Runs with PBEsol in VASP are used to find the pressure at which PdPt5Ge3 (Amm2) reaches a lattice parameter b of 11.4754 Å. A deviation of up to 0.0040 Å is accepted. We can run at 0, 4, 8 and 12 GPa. No other settings are possible.

The search begins with a run at 0 GPa, which gives 11.5522 Å.
The current value is too high. The next setting follows from physics, because pressure usually shortens the lattice parameters. We choose 4 GPa. It yields 11.5086 Å.
Drawing a straight line through the last two results gives about 7.0 GPa. The nearest setting we can use is 8 GPa. There the value is 11.4759 Å.
The tolerance is met, so the search ends. It took three runs in total.